**Searching over the pressure for a target lattice parameter c in Si3N4 (P6_3/m)**

In this example we ask at which pressure the lattice parameter c of Si3N4 (P6_3/m) reaches 2.909 Å, within 0.002 Å. We answer the question with calculations using PBEsol in GPAW. The calculations can be carried out only at the following settings: 0, 3, 6 and 9 GPa.

To begin with, we try 0 GPa, and the result is 2.919 Å. Our result is too high, and we use what is known to decide the next step. As pressure usually shortens the lattice parameters, the appropriate setting is 6 GPa. With it we obtain 2.898 Å. A straight line through the last two results reaches the target at about 2.9 GPa. The nearest available setting is 3 GPa, which gives 2.908 Å. This lies within the tolerance, and we stop the search at this point.